Task: find the biaxial strain in the (001) plane at which the in-plane stress of IrSn4 (Ccce) reaches 2.1 GPa, within 0.2 GPa. Calculations use r2SCAN in VASP. The calculations cover -1.5, -0.75, +0.75 and +1.5 %. No other settings are available.

The first run is at −0.75 %. It gives −1.2 GPa. Current result: too low. From physics, more stretching needs more tensile stress. So the search moves to +1.5 %. Result: 2.2 GPa.

The result is close enough to 2.1 GPa. The search ends here, after two runs. By interpolation, the setting for exactly 2.1 GPa is about +1.434 %.